The share of C replaced by Si at which Ta3Nb2C5 (Immm) attains a given lattice parameter b

A search was made for the share of C replaced by Si at which the lattice parameter b of Ta3Nb2C5 (Immm) equals 4.8616 Å to within 0.0040 Å, using PET-MAD-S 1.6 as implemented in UPET. Calculations are available only at 0, 40, 60 and 100 %, so the search is confined to these settings.

Starting at 100 %, the calculation gives 5.1156 Å. With the first run placed at one end of the range of settings and its result too high, the remaining candidates all lay on one side, and the following run, at 40 %, gave 4.8623 Å. With 4.8623 Å at 40 %, the value agrees with the target of 4.8616 Å, which completes the search.